We look for the share of Ga replaced by In that brings the density of Ga2C3N6 (R-3c) to 3.76 g/cm³, within 0.02 g/cm³, using PBEsol calculations in Quantum ESPRESSO 7.5. Each candidate setting must come from this list: 0, 25, 50, 75 and 100 %.

A first calculation at 25 % yields 3.53 g/cm³.

Too low. To find the direction, we add a run at 75 % and obtain 3.69 g/cm³.

Drawing a straight line through the two latest points puts the target near 97 %. At 100 %, the nearest setting we can use, the value is 3.75 g/cm³.

This result lies close enough to the target of 3.76 g/cm³, and the search ends after three runs.